At which thickness of a film with (0001) faces does SiO2 (P3_221) reach a mean nearest-neighbour distance of 1.6025 Å, within 0.0007 Å? We answer this with PBEsol calculations in VASP 6.6.1. The available settings are 7.3, 9.1, 10.9 and 12.7 Å, and runs are limited to these.

A first run at 10.9 Å returns 1.5991 Å. Since the result falls short and a single run cannot show the direction, we probe 7.3 Å. The result is 1.5885 Å. Since the value moved away, we try 12.7 Å instead, which yields 1.6021 Å. Since this falls within the tolerance, no further run is needed.